Matching a required volume per atom of Ni3Cu5 (P2/m) through the biaxial strain in the (010) plane

Using PBE in VASP, we searched for the biaxial strain in the (010) plane at which the volume per atom of Ni3Cu5 (P2/m) came to 11.34 Å³, within 0.02 Å³. Calculations could be done only for the settings -1.5, -0.75, 0, +0.75 and +1.5 %, and no values between or beyond these were available.

At +1.5 %, the first calculation gave 11.70 Å³. At this point the value was too high. From physics, stretching a crystal usually gives it more volume. Following this, 0 % was run next and gave 11.50 Å³. A linear estimate from the last two runs put the target at about -1.20 %. The closest setting available was -1.5 %, and the run there gave 11.33 Å³. This met the target of 11.34 Å³ within the tolerance, so the search was complete.